# On the biaxial strain in the plane normal to [001] needed for a given volume per atom in Ag (fcc)

Calculations with PBEsol in the unnamed code are used to find at which biaxial strain in the plane normal to [001] the volume per atom of Ag (fcc) comes to 16.48 Å³, within 0.02 Å³. Runs could be performed at -1.68, -0.84, 0, +0.47, +1.25, +2.01 and +4.68 % and at no other settings.

The first run, at 0 %, gives 16.66 Å³. The value so far was too high. Since stretching a crystal usually gives it more volume, the next run moved to −1.68 %, which gave 16.49 Å³. That result is within the tolerance, and no further runs were needed.